## Adjustment of strain along [0001] under uniaxial stress to obtain a prescribed minimum direct gap for Li3Bi (P6_3/mmc)

The target is a minimum direct gap of 1.718 eV for Li3Bi (P6_3/mmc), with an accepted deviation of 0.009 eV. The required strain along [0001] under uniaxial stress is found from a series of GLLB-SC calculations in GPAW 26.7.0. These calculations were performed on structures that had already been relaxed at the PBE level. Runs are possible at the following settings only: -2.4, -1.6, -0.8 and 0 %.

A first calculation at 0 % yields 1.613 eV. With the first run made at a limit of the range and its value too low, settings on only one side are left for consideration. -1.6 % is selected next. The result is 1.701 eV.

The value moved toward the target without reaching it. The setting is therefore advanced further, to -2.4 %, where 1.744 eV is obtained. No setting meets the tolerance. The target of 1.718 eV lies between the results for the neighbouring settings -2.4 % and -1.6 %, but neither result is close enough. The closest is -1.6 %, with 1.701 eV. A straight line between the two results reaches the target at about -1.92 %.